The aim is to find, among 8 crystals of space group P-43m, one with a band gap of 0.776 eV to within 0.100 eV. Candidates are calculated one after another using r2SCAN+D4 in the unnamed code. Each candidate's formation energy, from earlier calculations, appears in the table below.

| candidate | formation energy (eV/atom) |
|---|---|
| In4Sb3As | −0.24 |
| In4SbAs3 | −0.32 |
| Cu3AsS4 | −0.33 |
| Cu3AsSe4 | −0.17 |
| Be4S3O | −1.54 |
| Cu3AgBr4 | −0.45 |
| CuAg3Br4 | −0.50 |
| Be4SO3 | −2.30 |

Among crystals of space group P-43m, a higher formation energy has mostly gone with a smaller band gap in earlier results. The choice of candidate follows this.

As a starting point, Cu3AsSe4 is calculated, giving a band gap of 0.000 eV.

Since the result falls short of the target, the next candidate is Cu3AgBr4, with a lower formation energy of −0.45 eV/atom. Its result is 0.845 eV.

Since its value falls within the tolerance, this crystal is the one sought.